Calculations in SIESTA with PBEsol+D3 give the band gap of one candidate at a time. The search covers 16 crystals that contain oxygen. The target is 5.98 eV, within 0.20 eV. Each crystal structure was first relaxed with PBEsol, then used in these calculations.

The mean atomic mass of each candidate is already known:

```
candidate  structure  mean atomic mass (u)
Al2O3           R-3c                 20.39
LiH2BrO         Cmcm                 20.97
SiGeSn2O8        I-4                 38.84
LaAl2BiO6      I-42m                 49.78
CaMgO4        P2_1/c                 21.40
La2AlGaO6     P4/mmm                 47.05
LaAl2BiO6   P4_2/mcm                 49.78
Mg4SiGeO8       P3m1                 23.28
SiO2            Ima2                 20.03
SiO2              P1                 20.03
SiGeO4            P1                 27.45
Lu2Si2O7        C2/m                 47.10
Si2GeSnO8       Cmm2                 31.29
MgZnO2          R-3m                 30.42
AlInO3           R3c                 37.96
GeO2              P1                 34.88
```

We can use a trend here. Earlier results for crystals that contain oxygen show that the band gap is mostly smaller where the mean atomic mass is higher. This points to the next candidate.

1. For Lu2Si2O7, the first candidate, the calculation gives 4.65 eV.
2. Below target, so the search turns to a lower mean atomic mass. AlInO3 has 37.96 u and gives 2.44 eV.
3. AlInO3 did not follow the trend. Its result lies further from the target. Clearly mean atomic mass is only part of the picture. The search goes on. A result that is too low calls for a lower mean atomic mass. The candidate SiO2 (Ima2) has 20.03 u. It yields 6.81 eV.
4. A straight line through the last two results puts the target at a mean atomic mass of about 23.44 u. Of those left, Mg4SiGeO8 comes nearest, at 23.28 u. It gives 3.90 eV.
5. The linear estimate is a mean atomic mass of about 20.96 u. Nearest among the rest is LiH2BrO, with 20.97 u. Its result is 4.57 eV.
6. That is too low. So a crystal with a lower mean atomic mass comes next: Al2O3, whose mean atomic mass is 20.39 u. It gives 6.01 eV.

Close enough. This is the crystal with a result near 5.98 eV, and no more candidates are needed.